We're looking among 11 crystals of space group Fm-3m for one with a maximum atomic spin moment of 2.6 μB, to within 0.2 μB. We work through them one by one, using PBE+U in VASP. The table below collects the volume per atom of the candidates, as found in earlier calculations.

| candidate | volume per atom (Å³) |
|---|---|
| Eu6Ni16Si7 | 14.64 |
| Cr3PbO4F6 | 10.36 |
| Cs3CrF6 | 22.05 |
| Eu6Mg23B | 26.64 |
| Eu6Mg23Si | 27.19 |
| Rb3GdF6 | 23.52 |
| Rb3GdCl6 | 38.75 |
| Mn2In6PtO8 | 16.17 |
| Ba2TaFeO6 | 13.66 |
| Cs3FeF6 | 22.26 |
| Ba2VPtO6 | 13.24 |

So to pick the next candidate, we lean on what earlier results show for crystals of space group Fm-3m: those with a larger volume per atom mostly have a larger maximum atomic spin moment.

We begin with Eu6Ni16Si7 and get a maximum atomic spin moment of 6.7 μB. Since the result is above the target, we pick Cr3PbO4F6 with its smaller volume per atom of 10.36 Å³. That gives 2.5 μB. So the search stops here: this crystal is the one, found after two runs.